Which of 12 crystals that contain selenium has a minimum direct gap of 0.762 eV, within 0.050 eV? The minimum direct gap is calculated with PBEsol in VASP, one candidate at a time. Relaxation of the structures was done separately, with PBE, before the present calculations.

The candidates and their known mean atomic masses are listed here.

\begin{tabular}{lr}
\hline
candidate & mean atomic mass (u) \\
\hline
PtSnSe2S2 (Imm2) & 89 \\
Zn2Cd2Te3Se (R3m) & 102 \\
Li2ZnSnSe4 (I-4) & 64 \\
GeSn2Te2Se (P3m1) & 107 \\
La4Se3N2 (Pnnm) & 91 \\
ZnIn2Se4 (I-42m) & 87 \\
HgPbSeS (P3m1) & 130 \\
SnSe2 (I-42d) & 92 \\
Pb2TeSe (R-3m) & 155 \\
Zr3TiSe8 (Amm2) & 79 \\
ZrHfSe4 (Pmmn) & 98 \\
Mg6ZnSe7 (R-3m) & 55 \\
\hline
\end{tabular}

Earlier results for crystals that contain selenium show that those with a higher mean atomic mass mostly have a smaller minimum direct gap. This guides the choice. Starting with Li2ZnSnSe4, the result is 1.421 eV. Since the value is too high, the search moves to a higher mean atomic mass. Zn2Cd2Te3Se, with 102 u, gives 0.327 eV. The last two results, taken on a straight line, point to a mean atomic mass near 87 u. The next candidate is therefore ZnIn2Se4, at 87 u, which gives 0.741 eV. The result matches the target of 0.762 eV within the tolerance. This crystal is the one looked for.